For InBiSe3 (single layer), the question is which biaxial strain in its plane brings the mean nearest-neighbour distance to 2.815 Å within 0.001 Å. Calculations with CHGNet 0.3.0 in the chgnet package were used to find out. It should be said that runs could only be carried out at -1.6, -0.8, 0, +0.8 and +1.6 %, and no intermediate settings were considered.

A first run was made at +1.6 %, and the result is 2.828 Å. It is known that stretching a crystal usually moves its atoms apart. As the result up to this point was too high, this pointed towards +0.8 %, which gave 2.825 Å.

The last two runs, joined by a straight line, point to about -1.87 %. At -1.6 %, the closest setting to that, the value is 2.815 Å. This is close enough to 2.815 Å to meet the tolerance, and so the search ended.